# Finding the biaxial strain in the (001) plane that gives Si7Ge3C4 (Imm2) a target density

The task is to find the biaxial strain in the (001) plane that gives Si7Ge3C4 (Imm2) a density of 4.137 g/cm³, to within 0.008 g/cm³. The runs use PBEsol in VASP 6.6.1. Calculations are available only at the following settings: -3.6, -2.4, -1.2 and 0 %.

At 0 %, the result is 3.981 g/cm³. So far the result is too low. It is known that stretching a crystal usually lowers its density. The search therefore continues with −2.4 % and obtains 4.087 g/cm³. Drawing a straight line through the last two results puts the target near −3.5 %. At the nearest setting, −3.6 %, the result is 4.136 g/cm³. With this value inside the tolerance, no further runs are needed.

All runs from this section are collected in the following table in the order they were carried out.

| strain (%) | density (g/cm³) |
|---|---|
| 0 | 3.981 |
| −2.4 | 4.087 |
| −3.6 | 4.136 |